Search for a target minimum direct gap among crystals that contain phosphorus

The aim is to find, among 10 crystals that contain phosphorus, a crystal whose minimum direct gap equals 1.85 eV to within 0.08 eV. Candidates are evaluated successively by HSE06 calculations with VASP. Structural relaxation preceded the present calculations and was carried out with r2SCAN. The table below lists the previously known mean atomic mass of each candidate.

\begin{tabular}{lr}
\hline
candidate & mean atomic mass (u) \\
\hline
Pt2PN3 (P2\_1) & 77 \\
Ge3P4 (P-43m) & 49 \\
In3AsP2 (I-4m2) & 80 \\
Ga2CuPS2 (I-4m2) & 50 \\
Al6SbAs2P3 (Cm) & 44 \\
MgAgP (P4/nmm) & 54 \\
B7P2N5 (I-4m2) & 15 \\
SrCa2P2 (P-3m1) & 46 \\
YPO4 (I4\_1/amd) & 31 \\
Ga4SbP3 (P-43m) & 62 \\
\hline
\end{tabular}

As earlier results for crystals that contain phosphorus show, candidates whose mean atomic mass is higher usually have a minimum direct gap that is smaller. The search is steered by this trend.

Calculation of the minimum direct gap of Ge3P4, the first candidate, gives 0.85 eV.

With the result too low, Al6SbAs2P3 is selected for its lower mean atomic mass (44 u). Its calculated value is 1.56 eV.

The result being too low, the search proceeds to YPO4, whose mean atomic mass of 31 u is lower. It returns 8.03 eV.

After three runs, no crystal satisfying the criterion was identified. The closest result is 1.56 eV for Al6SbAs2P3. According to the guiding rule and the data collected, the sought crystal should exhibit a mean atomic mass between 31 u and 44 u, and none of the candidates not yet examined lies there.